This search looked for the biaxial strain in the (0001) plane that brought the mean nearest-neighbour distance of TaW2MoSe8 (P3m1) to 2.5324 Å, with a tolerance of 0.0010 Å, using PBE+D3(BJ) in GPAW 26.7.0. Calculations could be carried out only at -3.6, -2.4, -1.2 and 0 %.

A first calculation was made at 0 %. The result was 2.5466 Å. Because stretching a crystal usually moves its atoms apart, a result that was too high indicated which side to search next. The workflow ran -1.2 % and obtained 2.5393 Å. From the last two runs, a linear estimate placed the target near -2.3 %. The nearest available setting, -2.4 %, gave 2.5327 Å. This was within the tolerance of the target, and the search ended after three runs.